We search among 14 crystals of space group R32 for one with a density of states near the Fermi level of 0.62 states/eV per atom within 0.03 states/eV per atom, computing one candidate at a time with PBE in SIESTA 5.4.2. We first relax all structures with PBEsol and then run the calculations on them. Each candidate comes with a known mean atomic mass, as listed here:

```
candidate  mean atomic mass (u)
SrHfFe2O6                 47.38
LaFe2PbO6                 55.38
LaScFe2O6                 39.16
LaRu2BiO6                 64.60
LaFe2BiO6                 55.56
Zr3Mo3Si2                 77.21
SrLaFe2O6                 43.42
TiAl2BiO6                 40.68
LaRu2SbO6                 55.88
CaHfFe2O6                 42.63
Nb3W5                    149.74
Ti3W5                    132.85
AlFeO3                    26.16
BaHfTi2O6                 50.75
```

Among crystals of space group R32, a higher mean atomic mass mostly goes with a higher density of states near the Fermi level, according to earlier results. We use this to pick the next candidate.

Candidate one is Zr3Mo3Si2, which yields 1.06 states/eV per atom. Too high. Next comes AlFeO3, with a lower mean atomic mass of 26.16 u. We obtain 0.42 states/eV per atom. A linear estimate from the last two results places the target near a mean atomic mass of 42.11 u. We take CaHfFe2O6, the closest remaining candidate at 42.63 u, and obtain 0.46 states/eV per atom. Since the result is too low, we go to a higher mean atomic mass: LaRu2BiO6, at 64.60 u, gives 0.62 states/eV per atom. That is within the tolerance, so the search has found its crystal.